## Determination of the biaxial strain in the (001) plane at which Hf2TiSe3S3 (Cm) attains a target in-plane stress

It was to be determined at which biaxial strain in the (001) plane the in-plane stress of Hf2TiSe3S3 (Cm) comes to 2.12 GPa within 0.20 GPa. Calculations were performed with VASP at the rev-vdW-DF2 level. The accessible settings are restricted to -1.5, -0.75, +0.75 and +1.5 %, and no runs are possible at any other value.

Initially, +0.75 % was used, and 1.11 GPa was obtained. So far the result is too low. It is known that more stretching needs more tensile stress. Accordingly, +1.5 % is chosen as the next setting, and 2.15 GPa is obtained. The target of 2.12 GPa is thus met within the tolerance, and the search is ended after two runs.